At which strain along [001] under uniaxial stress does SbNO (I2_12_12_1) have an effective hole mass of 3.40 mₑ? Tolerance 0.03 mₑ. Runs use HSE06 in VASP 6.6.1. Settings are limited to -4.5, -3, -1.5 and 0 %. Other values cannot be run.

First calculation at 0 % gives 3.61 mₑ. The first run used the setting at one end of the range. Its value was too high. Only settings on one side are left, so −3 % is next. It gives 3.32 mₑ. A line through the last two points hits the target near −2.2 %. Closest option is −1.5 %. Got 3.45 mₑ. No setting meets the target. The target of 3.40 mₑ lies between the results for −3 % and −1.5 %. Neither result is within the tolerance. The closest is −1.5 %, with 3.45 mₑ. A straight line between the two results reaches 3.40 mₑ at about −2.1 %.